Here we look for the biaxial strain in the (001) plane at which the strain normal to the plane of SnSiO4 (Pc) equals 0.857 %, within 0.080 %, based on MACE-MPA-0 calculations in MACE 0.3.16. Runs are available only at the following settings: -2, -1, +1 and +2 %.

The first calculation is done at −1 % and comes out at 0.418 %. Going to −2 % is the natural next step, because the value is too low and a crystal that is stretched in a plane usually gets thinner across it. The run at −2 % gives 0.906 %.

This result is close enough to the target of 0.857 %, and the search stops after two runs. An interpolation between the runs puts the point of exactly 0.857 % at about −1.90 %.